Locating the biaxial strain in the (0001) plane at which YSc2InN4 (R3m) attains a given density

At what biaxial strain in the (0001) plane does the density of YSc2InN4 (R3m) reach 6.010 g/cm³, within 0.020 g/cm³? We answer this with PBEsol calculations in VASP 6.6.1. Runs are limited to -3.6, -2.4, -1.2 and 0 %, and no intermediate settings are available.

At -3.6 %, the starting point, the result is 6.229 g/cm³.

So far the value is too high. It is known that stretching a crystal usually lowers its density. The search therefore moves to -2.4 %, which gives 6.116 g/cm³.

The last two results define a straight line that meets the target at about -1.3 %. At -1.2 %, the nearest setting available, the value is 6.007 g/cm³.

The target value is thus reached within the tolerance, and the search ends at this point.